Screening crystals of 5 elements for a target band gap

The study searches 12 crystals of 5 elements for one with a band gap of 2.5 eV, within 0.1 eV. We compute the band gap for one candidate after another, using HSE06 in VASP. A relaxation with PBEsol precedes these calculations and fixes the structures.

Each candidate comes with a known mean atomic mass, listed below.

```
candidate       structure  mean atomic mass (u)
Zn2Cd2GeSn3O12         R3                    49
Zn3CdTe2SeS          Amm2                    84
GaAg2BTeSe3            P1                    83
Hf2Ti4SiGeO16        I222                    38
ScGa2In3Cu6O12      P-31m                    46
Ba3Al3SiGe2H3          R3                    56
AlGaIn2As2P2         Fmm2                    67
YScAl2In2N6          P3m1                    42
BaSrHfSnO6          F-43m                    62
Mg2ZnHgTe3S          Pmm2                    91
Na3MnAsCO7         P2_1/m                    25
AlGa2InSb2As2          Pm                    84
```

The search draws on earlier results for crystals of 5 elements, in which the band gap is mostly smaller where the mean atomic mass is higher.

1. The first candidate is Ba3Al3SiGe2H3, and its band gap comes out as 1.1 eV.
2. The value falls short, so we move to Hf2Ti4SiGeO16, with a lower mean atomic mass of 38 u. It returns 3.9 eV.
3. A linear estimate from the last two results suggests a mean atomic mass of about 47 u. Among those left, ScGa2In3Cu6O12 is closest with 46 u. Its result is 2.0 eV.
4. From a linear estimate, the target lies at a mean atomic mass of about 44 u. Among the candidates left, YScAl2In2N6 is closest with 42 u, giving 2.6 eV.

This crystal meets 2.5 eV, and the search concludes.